### Strain along [001] under uniaxial stress required for a given mean nearest-neighbour distance of In2AsP (P-4m2)

Calculations with PBE in VASP are used to find the strain along [001] under uniaxial stress that gives In2AsP (P-4m2) a mean nearest-neighbour distance of 2.6212 Å, with a tolerance of 0.0005 Å. Runs are available at -2, -1, 0, +1 and +2 % and at no intermediate or further settings.

Starting at 0 %, the calculated value is 2.6153 Å. So far the result is too low. From physics, stretching a crystal usually moves its atoms apart. Accordingly, +2 % was run next, and it gave 2.6211 Å. This is within the tolerance, so the search ends after two runs.